The search covers 13 crystals of space group P4/mmm that contain oxygen. Target: a shear modulus of 30.20 GPa, within 1.00 GPa. Each candidate is calculated in turn, with MACE-MPA-0 in MACE.

Earlier calculations supply the formation energy for each candidate. The table below gives them.

```
candidate   formation energy (eV/atom)
LaTi2AuO6                      -2.7299
ScAlBi2O6                      -2.1605
CsLaHf2O6                      -3.3699
Ba2NbSbO6                      -2.5417
LaTi2CuO6                      -2.7797
Ca2ZrHfO6                      -3.3133
Ba2SrZr3O9                     -3.3711
Ba2TaInO6                      -2.7613
LaTi2AgO6                      -2.8746
Ba2SrRu3O9                     -1.8711
Sr2ZrNbO6                      -3.1142
Ba3HfPb2O9                     -2.3891
Li6IClO2                       -1.7168
```

For crystals of space group P4/mmm that contain oxygen, formation energy and shear modulus tend to move in opposite directions. Earlier results show a higher formation energy mostly paired with a lower shear modulus. This steers the choice.

The search starts with Sr2ZrNbO6. The result is 77.58 GPa.

Too high. Ba2SrRu3O9, with a higher formation energy of -1.8711 eV/atom, comes next. It yields 59.53 GPa.

The value lies above the target. A candidate with a higher formation energy is needed. Li6IClO2, at -1.7168 eV/atom, gives 29.53 GPa.

This is the crystal that was looked for. The search took three runs.